Search over biaxial strain in the (010) plane for a target strain normal to the plane in TiNbVMoSi4 (Pmm2)

The biaxial strain in the (010) plane is sought at which TiNbVMoSi4 (Pmm2) has a strain normal to the plane of -3.240 % (tolerance 0.200 %). Runs are done with PET-MAD-S 1.6 in UPET 0.3.1. Runs can only be made at the following settings: -2.4, -1.2, +1.2 and +2.4 %.

The first run, at -2.4 %, gives 1.518 %. Status: the value is too high. It is known that a crystal that is stretched in a plane usually gets thinner across it. Setting +1.2 % lies on the side this indicates, and its result is -1.472 %.

The last two runs, joined by a straight line, point to roughly +3.3 %. Run at +2.4 %: -3.191 %. This agrees with the target within tolerance, which ends the search.